The strain along [001] under uniaxial stress needed for a chosen minimum direct gap in Ta2O5 (Cmmm)

Target: a minimum direct gap of 2.54 eV for Ta2O5 (Cmmm), with a tolerance of 0.01 eV. We vary the strain along [001] under uniaxial stress and calculate each case with LDA in VASP. The atoms sit where a prior PBE relaxation put them. Only -1.5, 0, +1.5 and +3 % are possible settings for a run here.

Run one, at 0 %: 2.68 eV. That is too high. One run does not tell us which way to go, so we try +1.5 % next and get 2.54 eV. This is close enough to 2.54 eV, within the tolerance. The search ends after two runs.